## Target density within a set of crystals that contain germanium

Using PET-OMAD-S in UPET 0.3.1, we calculate the density of 11 crystals that contain germanium one by one until one reaches 5.77 g/cm³ within 0.30 g/cm³. Known mean atomic masses of the candidates:

| candidate | structure | mean atomic mass (u) |
|---|---|---|
| TaW3Si3Ge | Pmm2 | 111 |
| Ge4Te3Se | C2/m | 94 |
| Ti3VSi3Ge | Pm | 44 |
| NaAlGe | P4/nmm | 41 |
| HfCo6Ge6 | P6/mmm | 74 |
| ZnCu6Ge | P-6m2 | 65 |
| Ta3Si2Ge4 | C222 | 99 |
| Ca2CdGeO5 | Pmm2 | 38 |
| Tl2Ge2Br3Cl3 | P-4m2 | 90 |
| Si3Ge | Pmm2 | 39 |
| Ge2SnO6 | C222 | 40 |

Among crystals that contain germanium, a higher mean atomic mass has mostly gone with a higher density in earlier results, and the choice follows this.

The first calculation, for Ge2SnO6, gives 3.64 g/cm³.

This is too low, so next is a crystal with a higher mean atomic mass: ZnCu6Ge, with 65 u. It gives 9.00 g/cm³.

A straight line through the last two results meets the target at a mean atomic mass of about 50 u, so we calculate Ti3VSi3Ge, the nearest remaining at 44 u, and get 5.14 g/cm³.

The search has ended without a match. The results so far and the search rule put the wanted mean atomic mass between 44 u and 65 u, but no untried candidate falls in that range. The closest result came from Ti3VSi3Ge, with 5.14 g/cm³.